We search 10 crystals that contain tellurium for one with a volume per atom of 22.714 Å³, allowing 0.800 Å³ either way. Each candidate is calculated on its own, with PBEsol+U in VASP.

The table below lists the mean atomic mass of each candidate, which we already know.

| candidate | mean atomic mass (u) |
|---|---|
| MnCdTe2 (P-4m2) | 105.64 |
| VCu3Te4 (P-43m) | 94.00 |
| CdTe (zinc blende) | 120.00 |
| MgZnAlCuTe4 (I-4) | 86.33 |
| Zn2TeS (R3m) | 72.60 |
| Mg2ZnCdTe4 (P3m1) | 92.10 |
| BaSrZnTeO6 (F-43m) | 51.39 |
| Cd2TeS (P4/mmm) | 96.12 |
| Sn2TeS (P4/mmm) | 99.27 |
| Sr2ZnTeO6 (Fm-3m) | 46.42 |

For crystals that contain tellurium, a higher mean atomic mass mostly goes with a larger volume per atom, as earlier results show. That helps us decide which candidate to try.

For Sr2ZnTeO6, the first one we try, the volume per atom is 12.157 Å³.

We are below the target, which points to a higher mean atomic mass. The next candidate is MgZnAlCuTe4, with a mean atomic mass of 86.33 u, and it gives 28.601 Å³.

A straight line through the last two results puts the target at a mean atomic mass of about 72.04 u. Of the crystals left, Zn2TeS comes nearest, with 72.60 u, and it gives 22.730 Å³.

This crystal matches the target of 22.714 Å³, so we are done after three runs.